### A target minimum direct gap among crystals of space group Fm-3m

Using VASP and HSE06, the minimum direct gap of 13 crystals of space group Fm-3m is calculated one candidate at a time until a value of 3.85 eV within 0.10 eV is found. The geometries used here were obtained from an earlier relaxation with r2SCAN. The mean atomic mass is already known for each candidate and is listed below.

| candidate | mean atomic mass (u) |
|---|---|
| Cs2TeCl6 | 67.3 |
| Cs2AgBiBr6 | 106.2 |
| Sr2NbInO6 | 47.9 |
| LaTaSn2O6 | 65.3 |
| Ba2LuSbO6 | 66.7 |
| Na3InF6 | 29.8 |
| Ca2ZrTiO6 | 31.5 |
| Tl2PtCl6 | 90.7 |
| Sr6BiPN2 | 79.4 |
| Ba2TaAsO6 | 62.7 |
| Cs2TiCl6 | 58.5 |
| NaTl2RhF6 | 64.9 |
| MgWPb2O6 | 71.9 |

For crystals of space group Fm-3m, earlier results indicate that the minimum direct gap is mostly smaller where the mean atomic mass is higher. Candidates are chosen accordingly.

1. The search starts with Na3InF6, which gives 7.01 eV.
2. As the last value lies above the target, MgWPb2O6, with a higher mean atomic mass of 71.9 u, follows. It yields 3.79 eV.

The crystal sought is thereby found, and no further candidates are examined.